Here the question is at which share of As replaced by P the shear modulus of AlAs (zinc blende) comes to 47.98 GPa (within 0.40 GPa). Calculations with PET-MAD-S 1.6+D3(BJ) in UPET provide the answer. Runs are available at 0, 25, 50, 75 and 100 % and at no other settings.

At 0 %, the starting point, the result is 40.03 GPa. Because the first run was already at a limit of the range and came out too low, the remaining choices all fall on one side. 25 % was next in line and produced 41.96 GPa. We are closer now but not there yet, so we went on to 75 % and found 45.56 GPa. The result moved toward the target without reaching it, so the next run goes further, to 100 %. It yields 48.20 GPa. This is within the tolerance of the target value, so the search ends here after four runs. If we interpolate between the calculated points, a value of exactly 47.98 GPa corresponds to about 97.9 %.